Calculations with PBE in GPAW 26.7.0 were run to find the biaxial strain in the (001) plane that brought the volume per atom of FeNiN (P4/mmm) to 9.84 Å³ within 0.01 Å³. Only the settings 0, +0.5, +1 and +1.5 % were available for runs.

The starting point was 0 %. The result was 9.77 Å³. The last result was too low. The next setting, +0.5 %, was chosen on the side indicated by the fact that stretching a crystal usually gives it more volume. It gave 9.84 Å³. This was within the tolerance, and the search ended after two runs.